This section searches 11 phosphorus-doped crystals for one whose change in volume per atom equals 0.9 %, allowing a deviation of 0.2 %. Each candidate is calculated separately in VASP 6.6.1 with PBEsol.

For each candidate, the distance to the site's neighbours has been determined in previous calculations, as summarised in the table below.

```
candidate  crystal structure                                                              defect  mean distance to neighbours (Å)
Si2Sn                   F222  P-doped, +1.6% biaxial strain in the (110) plane, cell of 30 atoms                            2.403
PdSbSe                 P2_13                                           P-doped, cell of 24 atoms                            2.497
Na4CaCS                P-6m2                                           P-doped, cell of 28 atoms                            2.854
Na2PdC2                P-3m1                                           P-doped, cell of 30 atoms                            1.594
Na3AsSe3               P2_13                                           P-doped, cell of 28 atoms                            2.296
Si4GeC3                P-4m2                                           P-doped, cell of 32 atoms                            2.220
TiNbC2                  R-3m                                           P-doped, cell of 28 atoms                            2.359
NbInC2                P6_3mc                                           P-doped, cell of 32 atoms                            2.426
MgSe             zinc blende                                           P-doped, cell of 32 atoms                            2.522
Ga2SbAs                  R3m                                           P-doped, cell of 32 atoms                            2.397
Cd2TeSe                  R3m                                           P-doped, cell of 28 atoms                            2.489
```

The choice of candidates draws on earlier results for phosphorus-doped crystals, which indicate that a larger distance to the site's neighbours mostly goes together with a smaller change in volume per atom. The calculation for P-doped TiNbC2, taken first, gives 3.3 %. To lower the result, a candidate with a larger distance to the site's neighbours is selected, namely P-doped Na4CaCS (2.854 Å). It yields 0.8 %. The target is met by P-doped Na4CaCS, at 0.8 %, after two runs in total.